**Using the strain along a shortest lattice vector under uniaxial stress to reach a target electron affinity for AgBiCl4 (single layer)**

The task: find the strain along a shortest lattice vector under uniaxial stress at which AgBiCl4 (single layer) has an electron affinity of 4.22 eV, give or take 0.02 eV. Calculations with HSE06@PBE, run in GPAW, will answer it. One detail to keep in mind is that the crystal structures were relaxed with PBEsol before these calculations were made. Before you choose, check which settings are available. The calculations exist only for 0, +1, +2 and +4 %.

Our first try is at +2 %, and it gives 4.40 eV. Too high so far. One run is not enough to tell the direction, so the next calculation is at +1 %, giving 4.32 eV. Using a straight line through the two latest results, the estimate is about −0.3 %. The closest setting we can use is 0 %, and it yields 4.23 eV. Here the result matches the target of 4.22 eV within the tolerance, and the search ends.